**Matching a wanted density within crystals that contain aluminium**

Among 16 crystals that contain aluminium, we are looking for a density of 4.69 g/cm³, within 0.10 g/cm³, calculating one candidate after another with PBE in the unnamed code. The mean atomic mass is already known for every candidate and is listed below.

```
candidate            mean atomic mass (u)
Al2Fe (cubic Laves)                    37
LiAlF4 (P4/mmm)                        18
Al3BN2 (R-3m)                          20
Y2AlN3 (P321)                          41
AlClF2 (P6/mmm)                        25
Al5Cu (P-6m2)                          33
AlNi (R-3m)                            43
TiAl (CsCl type)                       37
Al2SiO (P4/mmm)                        25
AlN (R-3m)                             20
AlP3 (R-3)                             30
AlGa2As3 (P-6m2)                       65
Al4Cd (F-43m)                          44
YAl3N4 (P1)                            28
Ti7Al5Re8 (P1)                         98
Al2BP3 (I-4m2)                         26
```

In earlier results for crystals that contain aluminium, those with a higher mean atomic mass have tended to show a higher density, and we use that to choose the next candidate.

The search opens with AlNi. Its density is 5.64 g/cm³. That is too high, so we moved to a crystal with a lower mean atomic mass: Al2Fe, at 37 u. It gives 4.13 g/cm³. The value is too low, so we went for Y2AlN3, which has a higher mean atomic mass of 41 u. It gives 4.71 g/cm³. This crystal meets the target of 4.69 g/cm³, which completes the search.